Search for a specific volume per atom among crystals that contain rubidium

Which of the 9 crystals that contain rubidium has a volume per atom within 0.600 Å³ of 20.972 Å³? I calculated the candidates in turn with PBEsol, using the unnamed code. The candidates and their known mean atomic masses are as follows.

| candidate | structure | mean atomic mass (u) |
|---|---|---|
| RbPb2AsBr2 | P-6m2 | 122.4 |
| RbBiTe2 | P6_3/mmc | 137.4 |
| RbN2 | I4/mmm | 37.8 |
| RbGaSbH | P3m1 | 69.5 |
| Cs2RbInF6 | Fm-3m | 58.0 |
| RbBiF4 | R-3m | 61.7 |
| RbKW2O6 | Fm-3m | 58.8 |
| Rb2IBrO6 | R3m | 47.4 |
| Rb2OsBr6 | Fm-3m | 93.4 |

Earlier results for crystals that contain rubidium show that those with a higher mean atomic mass mostly also have a larger volume per atom, and this is used to guide the choice of candidates.

1. The first candidate is Rb2OsBr6, with a calculated volume per atom of 30.649 Å³.
2. That is too high, so the next candidate should have a lower mean atomic mass: Cs2RbInF6, at 58.0 u. It gave 20.995 Å³.

This is the crystal in question, and the search ends after two runs.